For ZrPtS4 (P2/m), what biaxial strain in the (100) plane gives an in-plane stress of 2.245 GPa within 0.200 GPa? Calculations with PBE+D3(BJ), done in VASP 6.6.1, will tell us. The available settings are -1.6, -0.8, +0.8 and +1.6 %. Any answer therefore has to be one of these values.

Our first calculation is at +0.8 %. The result is 1.115 GPa. The result so far is too low. Since more stretching needs more tensile stress, the next setting should lie on the side that corrects this, so we ran +1.6 %, which gave 2.169 GPa. That is close enough to the target of 2.245 GPa, and no further runs were needed. In total the search took two runs.